Target: a work function of 4.918 eV (tolerance 0.006 eV) for TaW (Cmme), adjusted through the thickness of a film with (010) faces. Method: r2SCAN, VASP. Calculations are available only at 4.6, 6.9, 9.2 and 11.5 Å.

A first run was made at 11.5 Å. It gives 4.929 eV.

A value that is too high at the very end of the range leaves only the settings on one side to be tried, and the search accordingly moved to 6.9 Å, where the result was 4.877 eV.

The target lies between the results at 6.9 Å and 11.5 Å, so the next run was made at 9.2 Å, which gives 4.914 eV.

This value lies within the tolerance of the target, and the search stops here.

The complete set of runs, in the order performed, is given in the following table.

```
thickness (Å)	work function (eV)
11.5	4.929
6.9	4.877
9.2	4.914
```